This section searches 9 crystals that contain silicon for one whose formation energy is -0.66 eV/atom, within 0.03 eV/atom. Each candidate is calculated separately with WC in SIESTA 5.4.2.

The table below lists the volume per atom of each candidate as obtained in earlier calculations.

| candidate | structure | volume per atom (Å³) |
|---|---|---|
| MgScZr6Si8 | C2 | 17.5 |
| Sr2SiO4 | I4/mmm | 12.0 |
| Pt2Ru2Si3Ge | Pm | 14.5 |
| NiPtSiGe | Pm | 14.3 |
| CoPtSi2 | Pmn2_1 | 13.3 |
| NaGaSi | P4/nmm | 20.9 |
| TiTaSi4 | P2_1/m | 14.4 |
| Au2HgSiSe4 | I-42m | 25.3 |
| SiPb2C | R3m | 24.6 |

For crystals that contain silicon, a larger volume per atom has in earlier results usually been accompanied by a higher formation energy. The next candidate was selected accordingly.

Starting with NiPtSiGe, the calculated value is -0.51 eV/atom.

The value exceeds the target. The next candidate therefore has a smaller volume per atom: CoPtSi2, at 13.3 Å³, which gives -0.64 eV/atom.

This crystal is therefore the one sought.